# Screening of crystals that contain cobalt by Young's modulus

The aim was to find which of 11 crystals that contain cobalt had a Young's modulus of 151.5 GPa, within 10.0 GPa. The Young's modulus was calculated for one candidate at a time with MACE-MPA-0 in MACE 0.3.16. The table below lists the volume per atom of each candidate, taken from earlier calculations.

| candidate | structure | volume per atom (Å³) |
|---|---|---|
| CoCu3Ag | Imm2 | 13.08 |
| Co4B3 | C2/c | 8.28 |
| MnCoS2 | R-3m | 14.85 |
| Co2NiPtSi4 | Pm | 12.67 |
| MnFe5Co2NiPt | Pm | 12.18 |
| FeCoB2 | Cc | 7.75 |
| CoAgAu2Sn4 | P2/m | 21.93 |
| FeCoPd2 | I-4m2 | 13.76 |
| Co3Ni3N2 | P321 | 9.45 |
| FeCoRuSi | F-43m | 12.17 |
| FeCoB | Pbcm | 8.77 |

Among crystals that contain cobalt, earlier results had shown that the Young's modulus was mostly lower where the volume per atom was larger. The candidates were picked with this in mind.

FeCoB2 came first and gave a Young's modulus of 377.7 GPa.

Since the value exceeded the target, FeCoPd2, with its larger volume per atom of 13.76 Å³, was taken next, giving 157.3 GPa.

Its result matched 151.5 GPa within the tolerance, which made it the crystal looked for.